The task was to find which of 9 crystals that contain fluorine has a density of 5.134 g/cm³, within 0.100 g/cm³. The density was calculated for one candidate at a time with vdW-DF-C09 in SIESTA. The table below gives the known mean atomic mass for every candidate.

| candidate | structure | mean atomic mass (u) |
|---|---|---|
| PbF2 | Pnma | 81.7 |
| SrIF | P4/nmm | 77.8 |
| RbF | rock salt | 52.2 |
| ZrNF | half-Heusler | 41.4 |
| SrBrF | P4/nmm | 62.2 |
| Ca2Fe2S2OF2 | I4/mmm | 34.4 |
| SrClF | P4/nmm | 47.4 |
| KCrF3 | I4/mcm | 29.6 |
| SrPbF4 | P4/nmm | 61.8 |

The candidates were ordered using a trend found in earlier results for crystals that contain fluorine: those with a higher mean atomic mass mostly had a higher density.

A first calculation for RbF returned 3.978 g/cm³. The value was below the target. SrBrF followed, with a higher mean atomic mass of 62.2 u, and yielded 4.949 g/cm³. Too low. The next candidate, SrIF, had a higher mean atomic mass (77.8 u) and gave 5.201 g/cm³. The result met the target of 5.134 g/cm³ within the tolerance, so this was the crystal being sought.